Search among crystals that contain tungsten for a specified volume per atom

The task is to find, among 12 crystals that contain tungsten, one whose volume per atom equals 13.2 Å³ within 0.2 Å³. Each candidate is calculated in turn with VASP 6.6.1 at the LDA level. The following table gives the mean atomic mass, already known, for every candidate.

```
candidate  structure  mean atomic mass (u)
ZrHfV2W2        Pmma                   123
ZrZn6W        P4/mmm                    83
V3W            Fm-3m                    84
Ni8W          I4/mmm                    73
WS2              R3m                    83
AuW        CsCl type                   190
VWC2            Pmm2                    65
WO3        ReO3 type                    58
ReW        CsCl type                   185
Ir3Ru3W2       P-6m2                   156
Nb2W3Mo         P3m1                   139
ZrWO5             Cc                    51
```

Earlier results for crystals that contain tungsten show that a higher mean atomic mass mostly goes with a larger volume per atom. This is used to guide the choice of candidates.

The first candidate is VWC2, and its volume per atom comes out as 9.6 Å³. Too low a value calls for a higher mean atomic mass, and Nb2W3Mo, with 139 u, is calculated next, yielding 15.9 Å³. A straight line through the last two results puts the target at a mean atomic mass of about 107 u. Of the remaining candidates, ZrHfV2W2 comes nearest (123 u) and gives 16.5 Å³. The result for ZrHfV2W2 moved away from the target, contrary to the rule of thumb, so the mean atomic mass is evidently not the only factor. The search is continued. Since the result is too high, a lower mean atomic mass is required. The candidate Ni8W (73 u) gives 10.6 Å³. A straight line through the last two results puts the target at a mean atomic mass of about 95 u. Of the candidates left, V3W comes nearest, at 84 u. It gives 13.3 Å³. This crystal is accordingly taken as the one that was looked for, and no further crystals are examined.